Tuning the density of Pt2Rh (CdI2 type) by biaxial strain in the (0001) plane

We want to find the biaxial strain in the (0001) plane at which the density of Pt2Rh (CdI2 type) reaches 17.64 g/cm³, within 0.02 g/cm³. To answer this, we run calculations with PBE in VASP. For this question, the available settings are 0, +0.75, +1.5 and +2.25 %, and we cannot compute any values in between.

We begin with a run at 0 %, which gives 18.06 g/cm³. The current value is too high, and stretching a crystal usually lowers its density. The next setting is therefore +0.75 %. It returns 17.92 g/cm³. From a linear estimate based on the last two runs, we expect the target near +2.25 %. We run at +2.25 %, the closest available setting, and obtain 17.63 g/cm³. The result falls within the tolerance, so no further run is needed.